The task is to find, among 12 crystals of space group P-6m2, a crystal whose elastic constant C33 is 568.35 GPa to within 20.00 GPa. The elastic constant C33 is computed with PET-OMat-S in UPET, one crystal after another. From earlier calculations we have the following values of mean nearest-neighbour distance for the candidates.

```
candidate	mean nearest-neighbour distance (Å)
In3BrCl2	3.25
HfTaNb2N4	2.22
Cr2AsP	2.45
FeNiTeSe	2.55
CdNi2Cu2Ge	2.48
TaNbGa2N4	2.15
GaCu6Sn	2.61
NiCu6Pt	2.56
Ni2CuPt	2.55
Ti5C2N3	2.17
Co2Pd2SiGe	2.46
In2AgAuPd2	2.76
```

For crystals of space group P-6m2, earlier results suggest a simple rule: a larger mean nearest-neighbour distance usually means a lower elastic constant C33. We let this rule steer the search. For NiCu6Pt, the first crystal we calculate, the elastic constant C33 is 271.69 GPa. As the value falls short of the target, the next candidate is chosen with a smaller mean nearest-neighbour distance. This is TaNbGa2N4 (2.15 Å), which yields 566.01 GPa. This crystal matches the target of 568.35 GPa, and the search ends after two runs.